Which of 8 crystals that contain niobium has a formation energy of -0.250 eV/atom, within 0.030 eV/atom? To answer this, the formation energy of one candidate after another is calculated with SevenNet-l3i5 in SevenNet 0.13.0. For all candidates, the mean atomic mass is known in advance, as shown below.

\begin{tabular}{lrr}
\hline
candidate & structure & mean atomic mass (u) \\
\hline
TaNb3As2P2 & Pmm2 & 83.93 \\
TiNb2CN2 & P3m1 & 45.62 \\
TiNb3Ru4 & Cmmm & 91.36 \\
NbVN2 & Pmm2 & 42.97 \\
Ba3Ti2NbO9 & P-3m1 & 49.64 \\
Li2TaNbSe6 & R3 & 76.16 \\
Nb6InPt & P-4m2 & 108.42 \\
TiNbN2 & P3m1 & 42.20 \\
\hline
\end{tabular}

Earlier results for crystals that contain niobium show that those with a higher mean atomic mass mostly have a higher formation energy. This trend guides the choice of the next candidate.

Starting with NbVN2, we obtain -0.951 eV/atom. To raise the value toward the target, we move to a higher mean atomic mass with TaNb3As2P2, whose mean atomic mass is 83.93 u. Its result is -0.798 eV/atom. The value is below the target. The next candidate therefore has a higher mean atomic mass: Nb6InPt, at 108.42 u, gives -0.197 eV/atom. As the result exceeds the target, we turn to a crystal with a lower mean atomic mass, namely TiNb3Ru4 (91.36 u), which yields -0.342 eV/atom. No untried candidate has a mean atomic mass between 91.36 u and 108.42 u, which is the range that the results and the search rule point to. The nearest value found was -0.197 eV/atom, for Nb6InPt. For this reason the search is closed without a match.